## Setting the mean nearest-neighbour distance of Ti9Nb (P-6m2) by varying the pressure

Calculations with GFN1-xTB in tblite 0.8.0 are used to find the pressure at which the mean nearest-neighbour distance of Ti9Nb (P-6m2) equals 2.835 Å within 0.006 Å. The available settings are 0, 5, 10 and 20 GPa. No other setting can be run.

First, 0 GPa: the run gives 2.871 Å. It is known that pressure usually brings the atoms closer together. Because the current value is too high, the next run used 10 GPa and obtained 2.809 Å. The last two runs, joined by a straight line, point to about 5.8 GPa. At 5 GPa, the nearest available setting, the result is 2.838 Å. Since the result is within the tolerance, the search ends.